We want to find the pressure at which GaCdCuO3 (P3m1) has a density of 7.73 g/cm³, to within 0.03 g/cm³. The calculations are done with PBEsol in VASP 6.6.1. The runs can only be carried out at the following settings: 0, 4, 8 and 12 GPa.

The first run, at 0 GPa, gives 7.37 g/cm³. Known from physics: pressure raises the density. With the current value too low, the search moves to 4 GPa and obtains 7.56 g/cm³. The last two runs, joined by a straight line, point to roughly 7.6 GPa. At 8 GPa, the nearest setting available, the result is 7.73 g/cm³. Since this value is within the tolerance, we stop here, after three runs.